MgO (wurtzite): the biaxial strain in the (10-10) plane required for a prescribed band gap

We sought the biaxial strain in the (10-10) plane at which the band gap of MgO (wurtzite) reaches 5.536 eV, within 0.009 eV, using G0W0@PBE calculations in ABINIT 10.8.3. All calculations were carried out on structures that had been relaxed beforehand using PBE. Runs can be carried out only at -2, -1, 0, +1 and +2 %, with no intermediate settings.

At 0 %, the initial run returns 5.557 eV. This exceeds the target, so a second run at -2 % was needed to see which way to proceed, and it gives 5.601 eV. A straight line through the last two runs reaches the target at about +1.0 %. The nearest available setting is +1 %, which gives 5.513 eV. Although the target of 5.536 eV falls between the results for 0 % and +1 %, which are neighbours among the available settings, neither lies within the tolerance. We therefore report 0 % as the closest setting, with 5.557 eV. A straight line through the two results crosses the target at about +0.5 %.